Here the question is which of 12 crystals of three elements gives a Debye temperature of 406.2 K. A deviation of 10.0 K is allowed. The Debye temperature is calculated candidate by candidate, using PET-MAD-S 1.6+D3(BJ) in UPET.

The table below shows the mean nearest-neighbour distance for each candidate. These values come from earlier calculations.

| candidate | structure | mean nearest-neighbour distance (Å) |
|---|---|---|
| CsKF2 | P4/mmm | 2.8458 |
| La2BrCl5 | Pm | 2.9497 |
| GaBN2 | P-4m2 | 1.6997 |
| GeSnTe4 | I-4 | 2.6247 |
| ScInN2 | Pna2_1 | 2.1121 |
| Cs5Ca2As3 | I4/mmm | 3.4541 |
| Cd2TeSe | Pmn2_1 | 2.6888 |
| NaBiF4 | R-3m | 2.3352 |
| GaInAs2 | P-4m2 | 2.5058 |
| Al5As3P2 | Imm2 | 2.3916 |
| Al4As3P | Pmm2 | 2.4088 |
| Cs2HgTe2 | Pbam | 3.1086 |

For crystals of three elements, earlier results link two properties. When the mean nearest-neighbour distance is larger, the Debye temperature is mostly lower. The search follows this trend.

First comes La2BrCl5. Its result is 231.7 K.

That is too low. So the next crystal should have a smaller mean nearest-neighbour distance. The choice is GeSnTe4, with a mean nearest-neighbour distance of 2.6247 Å. It gives 147.1 K.

Against the rule of thumb, GeSnTe4 moved the result away from the target. The mean nearest-neighbour distance is not the only factor. The search continues. Being too low, the last result points to a smaller mean nearest-neighbour distance. ScInN2, with 2.1121 Å, is calculated next and gives 402.5 K.

The result for ScInN2 is 402.5 K. That is within the tolerance. The search ends after three runs.